### Tuning the minimum direct gap of AlSb (zinc blende) through the biaxial strain in the (001) plane

This study searches for the biaxial strain in the (001) plane that brings the minimum direct gap of AlSb (zinc blende) to 0.948 eV, to within 0.030 eV, using PBE calculations in GPAW 26.7.0. The geometries of the crystals come from an earlier relaxation with PBEsol. Runs can be performed at 0, +1.5, +3 and +4.5 %, and at no settings in between.

A first calculation at 0 % returns 1.578 eV. The opening run sat at one end of the available settings, and the value it produced was too high. The remaining candidates all lie on one side, so +3 % comes next. Its result is 1.142 eV. A linear estimate from the last two results places the target near +4.3 %, so the next run is at +4.5 %, the closest available setting. It yields 0.932 eV. This is within the tolerance of the target, so the search ends here.

For reference, the runs described so far are listed below in the order of calculation.

```
strain (%)	minimum direct gap (eV)
0	1.578
3	1.142
4.5	0.932
```